Screening crystals of two elements by minimum optical phonon frequency

Which of 10 crystals of two elements had a minimum optical phonon frequency of 54.70 cm⁻¹, within 6.00 cm⁻¹? We calculated one candidate after another with r2SCAN in VASP 6.6.1. Each candidate's bulk modulus, taken from earlier calculations, is given in the table.

```
candidate           bulk modulus (GPa)
GaN (P4_2/mnm)                  184.97
TaHg3 (Cu3Au type)              125.14
Ta3Nb (Fm-3m)                   198.08
TaW (Fd-3m)                     259.51
CoNi3 (Cu3Au type)              225.39
Pt3Sn (Cu3Au type)              223.45
SiTe2 (I-42d)                    17.50
MoSi2 (I4/mmm)                  219.10
IrO2 (rutile)                   297.64
Li3Sb (Fm-3m)                    33.83
```

The choice was guided by earlier results for crystals of two elements: a higher bulk modulus mostly went with a higher minimum optical phonon frequency.

1. For the first candidate, CoNi3, the minimum optical phonon frequency came out as 208.03 cm⁻¹.
2. To bring the value down, we picked Li3Sb, with a lower bulk modulus of 33.83 GPa, and obtained 167.04 cm⁻¹.
3. Since the result was too high, we chose SiTe2, with a lower bulk modulus of 17.50 GPa. It gave 46.82 cm⁻¹.

The search ended without a match. Going by the results so far and the rule that guided the search, the wanted crystal should have had a bulk modulus between 17.50 GPa and 33.83 GPa, but none of the untried candidates fell in that range. The closest result was that of SiTe2, at 46.82 cm⁻¹.